MgZnSeS (P3m1): adjusting strain along [0001] under uniaxial stress to reach a required band gap

Problem: determine the strain along [0001] under uniaxial stress that gives MgZnSeS (P3m1) a band gap of 2.03 eV ± 0.01 eV. Method: vdW-DF-C09, as run in SIESTA 5.4.2. Runs can be carried out at -0.8, 0, +0.8 and +1.6 %, and at no other setting.

The search starts at 0 %. The result there is 2.07 eV. This is too high. One run does not show which direction to take, so a second run is made at +1.6 %, giving 1.98 eV. A linear estimate gives about +0.71 %. The next run uses the nearest available setting, +0.8 %, and yields 2.03 eV. Since this value is within the tolerance, no further run is needed. In total, the search took three runs.